Here the question is which of 12 crystals that contain boron reaches a minimum direct gap of 0.8 eV, within 0.1 eV. We answer it by calculating one candidate after another with optB86b-vdW in VASP 6.6.1. We take the geometries from an earlier relaxation with rev-vdW-DF2.

For every candidate, the mean atomic mass is available beforehand and appears in the table below.

```
candidate,structure,mean atomic mass (u)
AlBAs2,Pmm2,46.91
B6SbN5,R32,21.39
B6PN5,R32,13.82
B6AsN5,R32,17.48
InB7N8,Cmm2,18.91
AlBN2,Pmm2,16.45
BSbN2,P-3m1,40.15
AlB3As2N2,Pmm2,29.66
GaB3As2N2,Pmm2,35.00
AlBN2,P-3m1,16.45
AlB2N3,Cm,15.10
AlB2P3,Cmcm,23.59
```

Earlier results indicate that, within crystals that contain boron, the minimum direct gap is mostly smaller where the mean atomic mass is higher. This trend guides the selection.

First in line is AlBN2 (P-3m1), with a calculated minimum direct gap of 2.0 eV.

The value lies above the target, and GaB3As2N2, with a higher mean atomic mass of 35.00 u, comes next. The calculation yields 1.0 eV.

A straight line through the last two results puts the target at a mean atomic mass of about 38.71 u. Of the candidates left, BSbN2 comes nearest with 40.15 u, and it gives 2.2 eV.

The calculation for BSbN2 departs from the target instead of approaching it. Other factors besides the mean atomic mass clearly play a part, and the search proceeds. Since the value is too high, the search moves to AlBAs2, whose mean atomic mass is higher at 46.91 u. Its result is 0.8 eV.

This meets the target of 0.8 eV, so this crystal is the one sought.